Hf3Te4 (R-3m): the biaxial strain in the (0001) plane that gives a wanted strain normal to the plane

At which biaxial strain in the (0001) plane does the strain normal to the plane of Hf3Te4 (R-3m) reach 0.839 %, within 0.070 %? Calculations with PBE+D3(BJ) in VASP answer this. Runs are available only at -1.5, -0.75, +0.75 and +1.5 %.

Starting at +0.75 %, we obtain −0.313 %. The current value is too low. A crystal that is stretched in a plane usually gets thinner across it, so −1.5 % is the next choice, and it gives 0.803 %. The target, 0.839 %, is met within tolerance, and the search ends.